For Co2SiGe (Pmc2_1), the transverse strain is to be brought to -0.62 %, within 0.06 %, by varying the strain along [100] under uniaxial stress. Calculations with PET-OMat-S in UPET supply the values. No setting other than -1.6, -0.8, +0.8 and +1.6 % is available for a run.

The search begins at -1.6 %, which gives 0.52 %.

The current result is too high, and a crystal that is stretched in one direction usually shrinks across it. This points to -0.8 % as the next setting. The run there gives 0.22 %.

A linear estimate from the last two results puts the target near +1.44 %. The closest setting available, +1.6 %, gives -0.65 %.

The target was -0.62 %. This result is within the tolerance, so no further run is needed.

The table gives every run in order of execution.

```
strain (%)	transverse strain (%)
-1.6	0.52
-0.8	0.22
1.6	-0.65
```